We look for the pressure that brings the band gap of HfWO5 (I4mm) to 1.68 eV (tolerance 0.01 eV), using PBEsol in CP2K 2026.2. Runs are possible only at 0, 3, 6 and 9 GPa.

At 0 GPa, the first result is 1.48 eV. The opening run takes an extreme setting. Its value comes out too low, so only the settings on one side stay in play. Next is 6 GPa, which gives 1.60 eV. By a straight line through the two latest runs, the target falls at about 10.0 GPa. The closest setting, 9 GPa, yields 1.68 eV. The result is close enough to the target of 1.68 eV. The search stops here.